Our goal here is a density of 2.653 g/cm³ for SiCO4 (P2_1), within 0.006 g/cm³. We vary the biaxial strain in the (010) plane and calculate each setting with PET-MAD-S 1.6 in UPET 0.3.1. The settings we can actually compute are 0, +0.8, +1.6 and +2.4 %, and that is the full list.

At 0 %, our first calculation gives 2.731 g/cm³. Right now we are too high. Here the physics helps: stretching a crystal usually lowers its density. That points us to +1.6 %, which gives 2.652 g/cm³. That falls inside the tolerance around the target, and we are done after two runs.